The task is to find the pressure at which BeSe (NiAs type) has a band gap of 1.048 eV, within 0.004 eV. I use evGW0@r2SCAN calculations in VASP 6.6.1 for it. Before these calculations, HSE06 serves to relax the crystal structures. The available runs cover 0, 2, 4, 6 and 8 GPa, with nothing in between.

The first result, at 0 GPa, is 1.112 eV. The first run was made at an extreme of the available settings, and the value obtained was too high. Only the settings on one side therefore remain, and 2 GPa is taken next. It gives 1.089 eV. From the last two runs, a linear estimate gives about 5.6 GPa. The nearest available setting is 6 GPa, and there I get 1.046 eV. This lies within the tolerance, so I stop the search.